We search 11 crystals that contain tantalum for one with a density of states near the Fermi level of 0.606 states/eV per atom, within 0.050 states/eV per atom. Each candidate is calculated in turn with revPBE in FLEUR. The crystal structures were relaxed beforehand with PBE.

The known mean atomic mass of each candidate is given in the following table.

| candidate | structure | mean atomic mass (u) |
|---|---|---|
| TaSnPbC | P3m1 | 129.7 |
| TaAs | NiAs type | 127.9 |
| HfTa3C4 | Pm-3m | 96.2 |
| TaCu | P4/mmm | 122.2 |
| TaCr4CN4 | P3m1 | 45.7 |
| TaN | WC type | 97.5 |
| TiTaSi2 | Pmmm | 71.2 |
| TaNb | P4/nmm | 136.9 |
| TaW | Cmmm | 182.4 |
| ZrTa2 | cubic Laves | 151.0 |
| ZrTiTa2Si4 | Pmm2 | 76.7 |

Among crystals that contain tantalum, a higher mean atomic mass has in earlier results mostly gone with a higher density of states near the Fermi level, and we use this to pick the next candidate.

The first candidate is ZrTa2, and its density of states near the Fermi level comes out as 2.109 states/eV per atom.

Too high, so we pick a lower mean atomic mass. For TaCr4CN4, with 45.7 u, we get 0.590 states/eV per atom.

So this is the crystal that matches the target of 0.606 states/eV per atom, and the search ends.